The aim is a volume per atom of 30.7 Å³ (tolerance 0.1 Å³) for Al5InSb6 (P31m), to be reached by varying the biaxial strain in the (10-10) plane. Calculations use PBE in VASP. Only the settings -2.4, -1.2, 0, +1.2 and +2.4 % are admissible for the calculations.

The search begins at 0 %, with a result of 31.1 Å³.

The value obtained so far is too high. It is known that stretching a crystal usually gives it more volume, so the search moves to -2.4 % and obtains 30.2 Å³.

Drawing a straight line through the last two results points to about -1.1 %. The run at -1.2 %, closest to this, gives 30.7 Å³.

This lies within the tolerance, and the search ends after three runs.